Selecting from crystals of three elements by minimum direct gap

This search goes through 9 crystals of three elements to find one with a minimum direct gap of 1.69 eV within 0.10 eV. The calculations use PW91 in FLEUR MaX-R8.1, one crystal at a time. These calculations start from structures that had previously been relaxed with PBEsol. Each candidate's mean atomic mass, which is known beforehand, is given below.

| candidate | structure | mean atomic mass (u) |
|---|---|---|
| MgZnO2 | R-3m | 30.42 |
| HgGeSe2 | Pmn2_1 | 107.79 |
| TiSnO4 | Cmmm | 38.43 |
| LuAlN2 | P4/mmm | 57.49 |
| Al2GaN3 | I-4m2 | 27.62 |
| NaZnAs | P4/nmm | 54.43 |
| Mg3ZnO4 | R-3m | 25.29 |
| LiZnP | half-Heusler | 34.43 |
| ScGaN2 | P-4m2 | 35.67 |

In earlier results for crystals of three elements, crystals with a higher mean atomic mass were mostly found to have a smaller minimum direct gap. This is taken into account when selecting the next candidate.

The search begins with MgZnO2. Its calculated minimum direct gap is 3.02 eV. To bring the value down, we go to a higher mean atomic mass. The candidate LuAlN2, at 57.49 u, gives 0.50 eV. From a linear estimate through the last two results, the target lies near a mean atomic mass of 44.71 u. The closest remaining candidate is TiSnO4, at 38.43 u, which gives 1.76 eV. It matches the target of 1.69 eV within the tolerance, and the search stops after three runs.